**A crystal of specified minimum direct gap from crystals of four elements**

The 11 crystals of four elements are searched for a minimum direct gap of 1.5 eV, within 0.1 eV, by calculating one candidate at a time with PBEsol in VASP.

The table lists the mean nearest-neighbour distance of each candidate, as obtained in earlier calculations.

```
candidate,structure,mean nearest-neighbour distance (Å)
LaYAl2O6,P-3m1,1.944
Al3GaCd2S8,C2,2.301
La2LuScO6,P-6m2,2.166
YGaIn2O6,R3,2.059
LaScHf2O7,C2,2.006
LaIn2SbO6,P-3m1,2.167
AlAgSeS,I2_12_12_1,2.361
Hf2TlSbO6,Amm2,2.093
Rb8GeSnS8,F-43m,2.753
K2Na2Cl2O,I4/mmm,2.427
CsMg4AsN2,P4/mmm,2.397
```

For crystals of four elements, earlier results link a larger mean nearest-neighbour distance mostly to a smaller minimum direct gap. The search uses this to choose candidates.

1. Starting with Al3GaCd2S8 gives 2.6 eV.
2. This is too high, so a crystal with a larger mean nearest-neighbour distance comes next: K2Na2Cl2O, with 2.427 Å. It gives 1.2 eV.
3. By a straight line through the last two results, the target lies at a mean nearest-neighbour distance of about 2.400 Å. CsMg4AsN2 (2.397 Å) is nearest and yields 0.3 eV.
4. Contrary to the rule of thumb, the value for CsMg4AsN2 departs from the target. Other factors than mean nearest-neighbour distance matter, and the search goes on. Since the value is too low, the search moves to a smaller mean nearest-neighbour distance: AlAgSeS (2.361 Å), giving 1.5 eV.

The value falls inside the tolerance, so the search stops with this crystal.